Fe2O3 (R-3c): finding the biaxial strain in the (10-10) plane that gives a chosen density of states near the Fermi level

Which biaxial strain in the (10-10) plane gives Fe2O3 (R-3c) a density of states near the Fermi level of 0.707 states/eV per atom, within 0.004 states/eV per atom? To find out, we ran PBEsol calculations in VASP at several settings. The calculations are restricted to the following settings: 0, +0.5, +1 and +1.5 %.

The initial setting is 0 %, and it gives 0.792 states/eV per atom. With the first run at the extreme setting and its value too high, there is no room to move outward. The search proceeds with +1 % and obtains 0.720 states/eV per atom. The change was in the right direction but too small, so we go on to +1.5 % and obtain 0.705 states/eV per atom. This lies within the tolerance, which completes the search. Between the runs, the interpolated setting for exactly 0.707 states/eV per atom is about +1.433 %.